**Finding the right biaxial strain in the (001) plane for a target volume per atom of TaCo6Mo (P4/mmm)**

For TaCo6Mo (P4/mmm), which biaxial strain in the (001) plane brings the volume per atom to 12.327 Å³, give or take 0.005 Å³? We find out by running EAM in LAMMPS. Calculations can be done at 0, +1.5, +3 and +4.5 % and at no other settings.

Our first calculation is at 0 %, and it gives 12.295 Å³. So far the result is too low. We know that stretching a crystal usually gives it more volume. That points us to +1.5 %, and this run gives 12.327 Å³. This lands close enough to 12.327 Å³, and we stop.